The aim here is to find the strain along [001] under uniaxial stress that gives Fe3Ni3C2 (C2) a density of 7.750 g/cm³ within 0.004 g/cm³. All calculations were done with PET-OMat-S in UPET. Only -4.5, -3, -1.5 and 0 % can be used as settings.

The first run, at 0 %, gives 7.720 g/cm³.

The value so far is too low. Since stretching a crystal usually lowers its density, I moved to -1.5 %, which gave 7.750 g/cm³. The value is within the tolerance, so the search was complete after two runs.